GaN (wurtzite): choosing the share of N replaced by As to obtain a given bulk modulus

Calculations with UPET, using PET-MAD-S 1.6, are employed to determine the share of N replaced by As at which the bulk modulus of GaN (wurtzite) equals 87 GPa to within 6 GPa. Calculations are, however, available only at 0, 16.7, 66.7, 83.3 and 100 %, so the answer must be drawn from these settings alone.

We begin at 83.3 %, which gives 76 GPa.

This is too low, and a single run does not show in which direction to proceed, so a second run is made at 16.7 %. It gives 158 GPa.

A linear estimate from the last two points places the target near 74 %, so the next run is at 66.7 %, the closest setting available. It gives 91 GPa.

The result lies within the tolerance, so no further runs are needed.